# Screening films with (010) faces for a wanted ionisation energy

Using VASP 6.6.1 with r2SCAN+D3(BJ), candidates among 10 films with (010) faces are calculated one by one until one has an ionisation energy of 5.59 eV, within 0.09 eV. All calculations start from structures relaxed with r2SCAN.

Each candidate already has a calculated band gap. These are:

| candidate | crystal structure | film | band gap (eV) |
|---|---|---|---|
| Al5SbAs3P(010) | Cm | 8.1 Å | 1.5 |
| AlIn2P3(010) | Cc | 3.5 Å | 2.6 |
| Al3SbPN(010) | Cm | 3.6 Å | 2.2 |
| BiSeI(010) | Pnma | 8.5 Å | 2.2 |
| GaIn2SbAs2(010) | Imm2 | 19.3 Å | 0.6 |
| Na3BiO4(010) | P2/c | 13.4 Å | 1.5 |
| CaCl2(010) | Pnnm | 6.5 Å | 6.0 |
| NaHO(010) | P2_1/m | 8.4 Å | 3.3 |
| KClO3(010) | P2_1/m | 11.2 Å | 5.8 |
| AlIn2Sb2As(010) | Imm2 | 19.8 Å | 0.7 |

Among films with (010) faces, a larger band gap mostly goes with a higher ionisation energy, according to earlier results. The choice follows this.

First candidate: GaIn2SbAs2(010), with an ionisation energy of 4.74 eV.

The result is below target. Next comes Al3SbPN(010), whose band gap is larger at 2.2 eV, and it gives 5.78 eV.

To bring the value down, Al5SbAs3P(010) is chosen (band gap 1.5 eV, smaller). Result: 5.59 eV.

That matches. Search done after three runs.